This section follows a search through 11 crystals of space group P-42m that contain arsenic for a lattice parameter a of 6.3127 Å, with a tolerance of 0.0700 Å, where each candidate was calculated in turn with PBEsol in VASP.

The mean atomic mass, already known for each candidate, is listed in the following table.

```
candidate	mean atomic mass (u)
AlGa2InAs4	72.6
Al4AsPN2	30.2
Al2InAsN4	37.5
Al2GaAsN4	31.8
Li2AuAsS4	51.8
Li2AuAsTe4	99.5
Al4Sb2AsP	57.2
Al4SbAsN2	41.6
In4Sb2AsP	101.1
Mg3Cd3As4	71.0
In4AsPN2	74.1
```

The choice of candidates was guided by a trend seen earlier for crystals of space group P-42m that contain arsenic: where the mean atomic mass is higher, the lattice parameter a is mostly larger as well.

Starting with Al2InAsN4, the calculation yields 4.6161 Å.

As the result falls short of the target, Li2AuAsTe4, with a higher mean atomic mass of 99.5 u, is calculated next and gives 6.1795 Å.

To raise the value, the search moves to a higher mean atomic mass and takes In4Sb2AsP (101.1 u), which gives 6.2467 Å.

After three runs, In4Sb2AsP is found to meet the target of 6.3127 Å, with 6.2467 Å.